At what strain along [010] under uniaxial stress does HfTiPb2O6 (Pmm2) reach a transverse strain of 0.78 %, to within 0.07 %? I run PBEsol calculations in VASP to answer that. The available runs cover -2, -1, +1 and +2 %, with nothing in between.

Starting at -1 %, I get a value of 0.35 %. So far the value comes out too low. I choose -2 % next because a crystal that is stretched in one direction usually shrinks across it, and it gives 0.76 %. That result is close enough to 0.78 %, and the search ends after two runs.